**Finding a prescribed volume per atom within crystals of space group Cmcm**

Which of 10 crystals of space group Cmcm has a volume per atom of 24.88 Å³, to within 0.40 Å³? To answer this, the volume per atom is calculated for one candidate at a time, with r2SCAN+D3(BJ) in VASP 6.6.1.

As a guide, the table below shows the mean atomic mass of each candidate, known beforehand.

```json
[
  {"candidate": "TaSe5", "mean atomic mass (u)": 95.97},
  {"candidate": "AgBiCl2O", "mean atomic mass (u)": 80.75},
  {"candidate": "LiC2N3", "mean atomic mass (u)": 12.16},
  {"candidate": "NbAgSe2O7", "mean atomic mass (u)": 42.79},
  {"candidate": "CuBiSeCl2", "mean atomic mass (u)": 84.48},
  {"candidate": "AgCNO", "mean atomic mass (u)": 37.47},
  {"candidate": "WO3", "mean atomic mass (u)": 57.96},
  {"candidate": "NbCuSe2O7", "mean atomic mass (u)": 38.76},
  {"candidate": "CuBiSCl2", "mean atomic mass (u)": 75.10},
  {"candidate": "NbAuSe2O7", "mean atomic mass (u)": 50.89}
]
```

Earlier results for crystals of space group Cmcm show that those with a higher mean atomic mass mostly have a larger volume per atom. This guides the choice of the next candidate.

1. We start with NbAuSe2O7. Its volume per atom is 13.89 Å³.
2. As the result lies below the target, the next choice is TaSe5, with a higher mean atomic mass of 95.97 u. It gives 24.70 Å³.

Since this agrees with 24.88 Å³, the crystal sought has been found, after two runs.